Search among crystals of space group Cm for a crystal with a given band gap

Candidates from 8 crystals of space group Cm are calculated one by one with rSCAN in VASP 6.6.1 until one has a band gap of 1.853 eV within 0.070 eV. The structures had been relaxed with r2SCAN before these calculations. Each candidate's mean atomic mass, already known, is listed in the table.

```
candidate      mean atomic mass (u)
Zn3CdTeSe2S                      78
ZrTi2GeO8                        32
Al8In2Sb4AsP5                    58
TiNbO4                           34
Zr2Hf4CN5                        82
In6Sb5As                        114
GaAlSb2                          85
YScAlInN4                        41
```

Earlier results for crystals of space group Cm show that those with a higher mean atomic mass mostly have a smaller band gap, which guides the choice.

Zn3CdTeSe2S comes first and gives 1.299 eV.

Since the result is too low, we turn to a lower mean atomic mass and take Al8In2Sb4AsP5 (58 u). It gives 0.776 eV.

Against the rule of thumb, Al8In2Sb4AsP5 moved the result away from the target. The mean atomic mass is evidently not the only factor, and the search goes on. Since the result is too low, we turn to a lower mean atomic mass and take ZrTi2GeO8 (32 u). It gives 2.902 eV.

A straight line through the last two points gives a mean atomic mass of about 45 u. We take YScAlInN4, whose mean atomic mass of 41 u is nearest among those left, and obtain 1.845 eV.

This is the crystal sought, and the search ends.